The question is which of 11 films that contain nickel has a maximum atomic spin moment of 3.3 μB, within 0.1 μB. The maximum atomic spin moment is calculated for one candidate at a time, with PBEsol in GPAW 26.7.0.

Earlier calculations give the density of states near the Fermi level of each candidate. The table lists them.

```
candidate,crystal structure,film,DOS within 0.2 eV of the Fermi level (states/eV per atom)
MnFeNi2(110),Pmmm,4.0 Å,0.978
Fe3Ni(111),–,"8 Å, Fe at the surface",1.275
Co3Ni(110),P4/mmm,3.4 Å,1.222
FeNi4(100),C2/m,7.1 Å,1.391
CoNi3(100),I4/mmm,6.9 Å,1.493
AlNiRu(001),Cmcm,3.8 Å,1.161
Co3NiPd2(100),–,"8 Å, Ni at the surface",1.229
Mn2CoNi(110),P4/mmm,6.1 Å,1.166
FeCo2Ni3(100),C2/m,8.0 Å,1.125
MnFe2Ni3(001),P2/m,12.2 Å,1.078
Fe2CoNi(100),Pmma,7.0 Å,1.170
```

We use a rule from earlier results for films that contain nickel. In these crystals, the maximum atomic spin moment mostly falls as the density of states near the Fermi level rises. So a higher density of states near the Fermi level points to a smaller maximum atomic spin moment.

1. First, AlNiRu(001) is calculated. Its maximum atomic spin moment is 0.8 μB.
2. The result is too low. The search moves to a lower density of states near the Fermi level. The next candidate is MnFeNi2(110), at 0.978 states/eV per atom. It yields 3.4 μB.

This value is close enough to 3.3 μB. The search is complete after two runs.